Which of these 13 crystals that contain silver comes to a maximum zone-centre phonon frequency without LO shift of 88.3 cm⁻¹ within 20.0 cm⁻¹? Candidates are taken one at a time, with MACE-MPA-0 calculations in MACE. Earlier calculations give the following values of mean nearest-neighbour distance for the candidates.

```
candidate,structure,mean nearest-neighbour distance (Å)
AgAuHg2,Heusler,2.9760
Mg2AgAu,P4/mmm,2.8689
Ti2ZnAg,P4/mmm,2.7989
Na3AgO2,R-3m,2.1294
Co2AgSn,Pmm2,2.6340
AgTe3,Im-3m,3.0711
InCoAgAu,F-43m,2.8032
LiAgBi2O6,R32,2.1081
LaNdAg2O4,I-4m2,2.4190
Na2YAgBr6,Fm-3m,3.0317
AgBi3,Cu3Au type,3.4457
AlAgSn,I4mm,2.9024
Hf2Ag2O5,P4/mmm,2.1851
```

For crystals that contain silver, earlier data show a lower maximum zone-centre phonon frequency without LO shift mostly accompanying a larger mean nearest-neighbour distance. That trend informs which candidate comes next.

First up is LiAgBi2O6, which gives 543.8 cm⁻¹. Too high. Moving to a larger mean nearest-neighbour distance, we try Na2YAgBr6 (3.0317 Å), which gives 184.9 cm⁻¹. Above target, hence a candidate with a larger mean nearest-neighbour distance: AgTe3, with 3.0711 Å, giving 100.5 cm⁻¹. That is the one. Three runs in all.